### Finding a crystal of chosen density among crystals of space group Pn-3m that contain oxygen

Target: a density of 9.413 g/cm³, within 0.300 g/cm³, among 11 crystals of space group Pn-3m that contain oxygen. Each candidate is calculated in turn using LDA in VASP 6.6.1.

The table gives the known mean atomic mass for every candidate.

| candidate | mean atomic mass (u) |
|---|---|
| Ag2O | 77.25 |
| Bi2O3 | 93.19 |
| Cu2O3 | 35.02 |
| In2O | 81.88 |
| Ag2O3 | 52.75 |
| Cu2O | 47.70 |
| Li2O | 9.96 |
| NaLi3O2 | 12.63 |
| Li2O3 | 12.38 |
| Na2O | 20.66 |
| Hg2O | 139.06 |

Earlier results for crystals of space group Pn-3m that contain oxygen show that those with a higher mean atomic mass mostly have a higher density, which guides the choice.

1. First comes Li2O3. Its density is 2.518 g/cm³.
2. The last result is too low, so a crystal with a higher mean atomic mass comes next: Bi2O3, at 93.19 u. It gives 9.433 g/cm³.

That matches the target of 9.413 g/cm³ within the tolerance, so this is the crystal looked for, found after two runs.